## Electron affinity of films that contain aluminium and selection of a candidate

A crystal with an electron affinity of 3.9 eV, within a tolerance of 0.1 eV, is sought among 8 films that contain aluminium. Calculations are performed one crystal at a time, with PBE in SIESTA. Prior to these calculations, the structures had been relaxed using r2SCAN. Earlier calculations provide the band gap for every candidate, as shown below.

| candidate | crystal structure | film | band gap (eV) |
|---|---|---|---|
| AlGaIn4As6(010) | Cm | 6.3 Å | 0.6 |
| LaScAl2O6(100) | Imm2 | 8.0 Å | 3.1 |
| ScAlO3(11-20) | R3c | 10.1 Å | 3.9 |
| AlGa2Sb2As(11-20) | P3m1 | 6.4 Å | 0.2 |
| AlBN2(010) | Cm | 5.3 Å | 1.9 |
| AlIn2SbAs2(010) | Imm2 | 8.6 Å | 0.8 |
| Al2AsP(110) | Pmn2_1 | 6.8 Å | 1.8 |
| AlAs(110) | zinc blende | 6.0 Å | 0.4 |

Among films that contain aluminium, a larger band gap has mostly been found together with a smaller electron affinity in earlier results, and the search is guided accordingly. Starting with AlAs(110), a value of 4.9 eV was obtained. Since the value was above the target, AlBN2(010) was tried next, with a larger band gap of 1.9 eV. The result was 3.0 eV. A linear estimate from the last two points places the target near a band gap of 1.2 eV. The closest remaining candidate is AlIn2SbAs2(010), at 0.8 eV, which yielded 3.7 eV. A straight line through the last two results put the target at a band gap of about 0.5 eV. Of the remaining candidates, AlGaIn4As6(010) came nearest (0.6 eV) and gave 4.2 eV. The search was ended without a match. On the basis of the results so far and the rule that guided the search, the wanted crystal is expected to have a band gap between 0.6 eV and 0.8 eV, but none of the untried candidates falls in that range. The closest result was obtained for AlIn2SbAs2(010), at 3.7 eV.